Finding the shear strain ε_xy at which InAs (zinc blende) reaches a set energy above the undeformed crystal

Goal: the shear strain ε_xy at which the energy above the undeformed crystal of InAs (zinc blende) reaches 4.8 meV/atom, within 0.2 meV/atom. Calculations use PBEsol in the unnamed plane-wave code. The available settings are +0.29, +0.57, +0.86, +1.14, +1.43, +1.71 and +2 %. No others can be run.

At +0.57 %, the first calculation gives 0.4 meV/atom. The value so far is too low. It is known that the energy rises as the crystal is deformed further. So the next setting is +1.43 %. It gives 2.5 meV/atom. The value moved toward the target but did not reach it. +1.71 %, further on, gives 3.6 meV/atom. The last step went the right way but not far enough. The next run is at +2 %. It gives 4.9 meV/atom. The target was 4.8 meV/atom. This result is within the tolerance. No further runs are needed.